Searching crystals that contain sulfur for a target band gap

The question is which of 10 crystals that contain sulfur has a band gap of 0.596 eV, within 0.040 eV. The band gap is calculated with r2SCAN+SOC in the unnamed code, one candidate at a time. The crystal structures had been relaxed beforehand with r2SCAN. Each candidate comes with a known mean atomic mass, listed here.

| candidate | structure | mean atomic mass (u) |
|---|---|---|
| Zn2Cd2TeS3 | P3m1 | 72 |
| CdCu2SiS4 | Ama2 | 49 |
| CdCu2SiS4 | I-4 | 49 |
| InBiS2 | P2_1/m | 97 |
| CuAgGe2P2S2 | Pm | 55 |
| MgNb2S4 | Pnnm | 48 |
| InCuSeS | Cc | 72 |
| BaTiAg2S4 | I222 | 66 |
| Hf5S4 | I4/m | 113 |
| Ca3GeS | Imma | 45 |

Among crystals that contain sulfur, a higher mean atomic mass mostly goes with a smaller band gap, according to earlier results. The search uses this trend to pick the next candidate.

For Zn2Cd2TeS3, the first candidate, the result is 0.000 eV. This is too low, so a crystal with a lower mean atomic mass is next: MgNb2S4, with 48 u. It gives 0.618 eV. This is the crystal that matches 0.596 eV, found after two runs.